To find which of 12 crystals that contain cadmium has an effective electron mass of 0.06 mₑ, within 0.01 mₑ, we run LDA calculations in GPAW 26.7.0 on one candidate at a time. Before these calculations, the structures had been relaxed with a different method, PBEsol. The table below lists the band gap of every candidate, taken from earlier calculations.

```
candidate           band gap (eV)
Na2CdSe2 (Ibam)              1.12
Zn3CdTe4 (P-43m)             0.88
CdTeO4 (Pmn2_1)              1.05
Zn3CdF8 (C2/m)               2.90
Na6CdI8 (Fm-3m)              2.43
Rb2ZnCdH4I6O2 (P1)           2.55
ZnCd2Sn3O6 (Cm)              0.97
AlGaCdS4 (I-4)               2.31
SrCdS2O8 (Amm2)              2.87
Mg2ZnCdSe4 (Pm)              1.21
MgZn3Cd2S6 (P31m)            1.61
Mg2ZnCdTe4 (Cm)              1.27
```

Among crystals that contain cadmium, a larger band gap mostly goes with a larger effective electron mass, according to earlier results. This helps us choose.

The first candidate is Na6CdI8, with an effective electron mass of 0.39 mₑ. This lies above the target. A crystal with a smaller band gap comes next, namely Zn3CdTe4 (0.88 eV), and the result is 0.07 mₑ. That matches 0.06 mₑ closely enough, and we have found our crystal.